# Finding the biaxial strain in the (001) plane at which GaInCu2Se4 (I-4) reaches a chosen in-plane stress

The aim here is to find the biaxial strain in the (001) plane at which the in-plane stress of GaInCu2Se4 (I-4) reaches -2.23 GPa, within 0.20 GPa. This is done with calculations using PBE in GPAW. Only a fixed set of settings is available for the runs, namely -3, -1.5, +1.5 and +3 %.

The search starts at +3 %, where the result is 1.84 GPa.

At this stage the value is too high. Since more stretching needs more tensile stress, the search moved to -1.5 %, and the calculation there gave -1.02 GPa.

The last two results suggest, using a straight line, that the target lies at about -3.4 %. The run at -3 %, the nearest available setting, gives -2.16 GPa.

This is within the tolerance of the target, so the search ends here.

To make the steps easier to follow, every run described above is listed in the table below in the order it was made.

| strain (%) | in-plane stress (GPa) |
|---|---|
| 3 | 1.84 |
| -1.5 | -1.02 |
| -3 | -2.16 |